Density of ZrHfTiPb3O9 (P3m1) versus biaxial strain in the (0001) plane: search for a target value

Runs with PBEsol in VASP 6.6.1 determine at which biaxial strain in the (0001) plane the density of ZrHfTiPb3O9 (P3m1) comes to 8.74 g/cm³, within 0.02 g/cm³. Calculations are available only at -1, 0, +1 and +2 %.

At +2 %, the first run yields 8.63 g/cm³.

The value so far is too low. Since stretching a crystal usually lowers its density, the next setting is 0 %, which gives 8.84 g/cm³.

A straight line through the last two runs reaches the target at about +1.0 %. The nearest available setting, +1 %, gives 8.73 g/cm³.

This is within tolerance of the target, 8.74 g/cm³, and the search ends after three runs.